## Finding the pressure at which SiO2 (P6_222) reaches a target minimum direct gap

Which pressure gives SiO2 (P6_222) a minimum direct gap of 6.31 eV, allowing 0.01 eV? The answer comes from calculations with r2SCAN, run in VASP. Before these calculations, all structures were relaxed with a different method, PBE. Runs can only be done at 0, 2, 4 and 6 GPa. Nothing in between is available.

We start at 0 GPa and obtain 6.22 eV.

Run 1 was at an end of the available range. The value was too low. The search continues on the one remaining side. Setting 4 GPa gives 6.31 eV.

The target of 6.31 eV is met within the tolerance, and the search finishes after two runs.